The question is which of 12 crystals that contain vanadium has a longitudinal speed of sound of 5.9 km/s, within 0.2 km/s. I calculate the longitudinal speed of sound with HSE06 in the unnamed plane-wave code, one candidate at a time.

I collected the mean nearest-neighbour distance of the candidates from earlier calculations in the following table.

```
candidate  structure  mean nearest-neighbour distance (Å)
VCrNi8          P4/m                                 2.43
VNi4Mo          Pmmm                                 2.49
VSnO4           Cmmm                                 1.94
VMoSi2Ge2       Aem2                                 2.58
V2CrFe       Heusler                                 2.47
NbVN2           P3m1                                 1.88
Ti2VC3          Immm                                 2.10
V3WSi2          Fmm2                                 2.47
Zr2VC3         P-3m1                                 2.23
NbVMo2        P4/mmm                                 2.71
V2Ga          I4/mmm                                 2.55
V3MoN4         P-6m2                                 2.06
```

Earlier results for crystals that contain vanadium show that those with a larger mean nearest-neighbour distance mostly have a lower longitudinal speed of sound. This relation guides the choice among the candidates.

I began with V2Ga. Its longitudinal speed of sound comes out as 6.7 km/s.

That is too high, so the next candidate should have a larger mean nearest-neighbour distance. I chose NbVMo2, whose mean nearest-neighbour distance is 2.71 Å. It gives 6.0 km/s.

The result meets the target value 5.9 km/s, so this is the crystal I was looking for.